# HfTiPtSe6 (P3m1): finding the biaxial strain in the (0001) plane that gives a chosen density

We seek the biaxial strain in the (0001) plane at which the density of HfTiPtSe6 (P3m1) comes to 7.143 g/cm³, within 0.020 g/cm³. Each run is a calculation with PBE+D3(BJ) in VASP. The available runs are limited to 0, +1.5, +3 and +4.5 %.

Starting at +1.5 %, we obtain 7.417 g/cm³.

The current value is too high. Since stretching a crystal usually lowers its density, the setting should move accordingly. The next run uses +4.5 %. Its value is 7.157 g/cm³.

The tolerance is satisfied. The search therefore ends.